Minimum direct gap of SrSnO3 (cubic perovskite) as a function of pressure

The target is a minimum direct gap of 3.7 eV for SrSnO3 (cubic perovskite), within 0.1 eV. I varied the pressure and calculated each setting with r2SCAN in GPAW 26.7.0. I can only run it at 0, 4, 8 and 16 GPa.

Starting at 0 GPa, I got 3.0 eV. My first run sat at the very end of the available settings. Its value came out too low. So the search can only move in one direction. I ran 8 GPa next. The result is 3.7 eV. This is close enough to 3.7 eV. The search ends after two runs.